# Which biaxial strain in the (0001) plane gives SiC (P6_3mc) the wanted volume per atom

This search looks for the biaxial strain in the (0001) plane that gives SiC (P6_3mc) a volume per atom of 10.981 Å³, within 0.030 Å³. Each run is a calculation with WC in SIESTA. Runs were possible at a fixed set of values, namely -1.2, 0, +1.2 and +2.4 %.

At 0 %, the first calculation yields 10.507 Å³.

The value stands too low at this point. Because stretching a crystal usually gives it more volume, the right move is clear. The search goes to +1.2 %. There it finds 10.740 Å³.

Following a straight line through the last two points leads to about +2.4 %. The nearest setting on offer is +2.4 %, and it yields 10.972 Å³.

This meets the target closely enough, and the search ends.